Which of these 11 crystals of space group I-42m reaches a minimum direct gap of 1.227 eV? A miss of up to 0.100 eV is allowed. We compute the minimum direct gap of one candidate after another, using PBEsol in VASP. Each candidate's volume per atom is already known from earlier work. Here they are.

```json
[
  {"candidate": "La2MoO6", "volume per atom (Å³)": 16.2},
  {"candidate": "Na2CaSiO4", "volume per atom (Å³)": 12.6},
  {"candidate": "La2WO6", "volume per atom (Å³)": 16.3},
  {"candidate": "KLaSn2O6", "volume per atom (Å³)": 13.2},
  {"candidate": "NbCu3Se4", "volume per atom (Å³)": 21.2},
  {"candidate": "Rb2KTaO8", "volume per atom (Å³)": 16.0},
  {"candidate": "ZrHf2SiO8", "volume per atom (Å³)": 10.5},
  {"candidate": "La2CrO6", "volume per atom (Å³)": 15.4},
  {"candidate": "ScGaAg2S4", "volume per atom (Å³)": 22.0},
  {"candidate": "Al3InAs4", "volume per atom (Å³)": 24.1},
  {"candidate": "BaNa2SiTe4", "volume per atom (Å³)": 33.9}
]
```

Earlier results for crystals of space group I-42m show a pattern. Those with a larger volume per atom mostly have a smaller minimum direct gap. This guides our choice.

First up is Rb2KTaO8, with a result of 3.327 eV. This is above the target. Next comes ScGaAg2S4, whose volume per atom is larger: 22.0 Å³. It gives 1.332 eV. The result is above the target. We move to Al3InAs4, with a larger volume per atom of 24.1 Å³. Its result is 1.282 eV. This is the crystal we were looking for.